For In5As3N2 (R3m), the strain along [0001] under uniaxial stress is sought at which the volume per atom comes to 22.91 Å³, with a tolerance of 0.01 Å³. Each run uses r2SCAN as implemented in the unnamed plane-wave code. The available runs are restricted to the settings -0.8, 0, +0.8 and +1.6 %.

The search starts at +1.6 %, where the result is 23.07 Å³. It is known that stretching a crystal usually gives it more volume. With the present value too high, the appropriate next setting is +0.8 %, and it gives 22.99 Å³. Drawing a straight line through the two most recent results gives about 0.00 % for the target. The run at 0 %, the nearest available setting, gives 22.91 Å³. The result agrees with the target of 22.91 Å³ within the tolerance, so no further run is needed.

All calculations are collected in the following table, in order of execution.

```
strain (%),volume per atom (Å³)
1.6,23.07
0.8,22.99
0,22.91
```